### The density across crystals of space group P-3m1 that contain germanium and the choice of a candidate

The aim of this numerical experiment is to find, among 13 crystals of space group P-3m1 that contain germanium, one whose density is 3.266 g/cm³ within 0.200 g/cm³. The density is calculated with LDA in GPAW 26.7.0, one candidate at a time.

The following table lists the mean atomic mass of each candidate, which is already known.

```
candidate  mean atomic mass (u)
Lu2Ge2O5                     64
Ga2Ge2O5                     41
Si2Ge                        43
Ge2Sb2S5                     61
ZnPtGe2                     101
Ga2Ge2Se5                    76
SiGe                         50
GeSn2Te3                    115
Si3Ge                        39
Al2PdGe2                     61
GeSn2Se3                     91
GeSn                         96
GeSn2S3                      68
```

Among crystals of space group P-3m1 that contain germanium, a higher mean atomic mass has in earlier results mostly gone together with a higher density. The search uses this to decide which candidate to try.

The calculation for Ga2Ge2Se5, the first candidate, yields 6.045 g/cm³. The result is above the target, so we continue with Si3Ge, a candidate with a lower mean atomic mass (39 u), and obtain 3.207 g/cm³. With this value inside the tolerance, the crystal sought has been found, and the search ends after two runs.